We sought the strain along [1-100] under uniaxial stress at which the maximum zone-centre phonon frequency without LO shift of BaTiO3 (P6_3/mmc) reached 813.2 cm⁻¹ to within 0.9 cm⁻¹, using rigid-ion Morse calculations in LAMMPS. The search was limited to the settings for which runs were possible, namely -2, -1, 0, +1 and +2 %.

A first run at 0 % gave 820.5 cm⁻¹. Too high, with no direction known from one run: the next run was at +1 % and gave 816.4 cm⁻¹. A linear estimate from the last two runs put the target near +1.8 %, so we ran at +2 %, the closest setting available. It gave 813.0 cm⁻¹. That result lay close enough to the target of 813.2 cm⁻¹, so no further runs were made.